Target minimum direct gap for Pb4Bi4Te5Se5 (Pm) and the biaxial strain in the (001) plane that yields it

The minimum direct gap of Pb4Bi4Te5Se5 (Pm) depends on the biaxial strain in the (001) plane. Which biaxial strain in the (001) plane gives 0.74 eV, within 0.01 eV? r2SCAN+rVV10 calculations in VASP 6.6.1 are used to find out. Runs are available only at 0, +0.8, +1.6 and +2.4 %.

The search starts at +0.8 %. The result is 0.80 eV. Too high. A second run at 0 % shows which way to go. It gives 0.85 eV.

A linear estimate from the last two runs puts the target at about +1.76 %. The next run is at +1.6 %, the nearest setting. Result: 0.74 eV. This meets the target of 0.74 eV. No further runs.